### Target lattice parameter a of InTlSe2 (I4/mcm): search over the pressure

At which pressure does InTlSe2 (I4/mcm) reach a lattice parameter a of 7.541 Å, within 0.020 Å? This is answered with LDA calculations in Quantum ESPRESSO 7.5. Only the settings 0, 1.5, 3, 4.5 and 6 GPa are available for calculation.

The search starts at 0 GPa, which gives 7.839 Å. The last result was too high. The relevant physical fact is that pressure usually shortens the lattice parameters. Accordingly, 3 GPa was chosen next. This run gave 7.622 Å. A straight line through the last two runs reaches the target at about 4.1 GPa. The nearest available setting is 4.5 GPa, which gives 7.540 Å. This result matches the target of 7.541 Å within the tolerance. The search ends here, after three runs.